Finding a crystal with a target formation energy among crystals of three elements

Which of 11 crystals of three elements has a formation energy of -0.870 eV/atom, within 0.080 eV/atom? We calculate the formation energy of one candidate at a time with PBEsol in Quantum ESPRESSO.

From earlier calculations, the mean nearest-neighbour distance of each candidate is known. The values are as follows.

| candidate | mean nearest-neighbour distance (Å) |
|---|---|
| HfTi5Si4 (P4/m) | 2.514 |
| CoNi3Pt4 (P4mm) | 2.558 |
| Ta2Cd2O7 (Fd-3m) | 2.044 |
| KLiS2 (P3m1) | 2.548 |
| Ti2NbN3 (P-3m1) | 2.115 |
| Pb2SeS (R-3m) | 2.979 |
| Li7InO4 (Pmmm) | 1.899 |
| MgHfO3 (R3c) | 2.035 |
| Al4GaAs5 (R3m) | 2.458 |
| NbPbO3 (cubic perovskite) | 2.187 |
| Ta2PdO6 (P4_2/mnm) | 2.001 |

Earlier results for crystals of three elements show that those with a larger mean nearest-neighbour distance mostly have a higher formation energy as well. This trend guides the choice of candidates.

The first candidate is Ta2Cd2O7, and its formation energy comes out at -2.294 eV/atom.

To raise the value, we try HfTi5Si4, with a mean nearest-neighbour distance of 2.514 Å, which is larger. It returns -0.827 eV/atom.

The result meets the target of -0.870 eV/atom, so this crystal is the answer.